This part of the report searches 10 crystals of two elements for one with a band gap of 3.1 eV, within 0.1 eV, and the band gap of each candidate is calculated in turn with PW91 in ABINIT. These calculations start from crystal structures which had been relaxed with r2SCAN beforehand. For each candidate, the mean atomic mass is already known, as shown in the table below.

```
candidate,structure,mean atomic mass (u)
W2C,Pnnm,127
CaH2,rutile,14
W2C,Pbcn,127
CaH2,Pnma,14
WB,Cmcm,97
VSi2,P6_422,36
HfO2,fluorite,70
W2C,P-31m,127
CaH2,P6_3/mmc,14
SnO2,fluorite,50
```

The choice of candidates was guided by earlier results for crystals of two elements, which show that those with a higher mean atomic mass mostly have a smaller band gap.

The first calculation was done for SnO2, and the result is 0.2 eV.

As this is too low, a crystal with a lower mean atomic mass was needed, so CaH2 (Pnma) (mean atomic mass of 14 u) came next and gave 3.0 eV.

This meets the target of 3.1 eV within the tolerance, so the search ends with this crystal after two runs.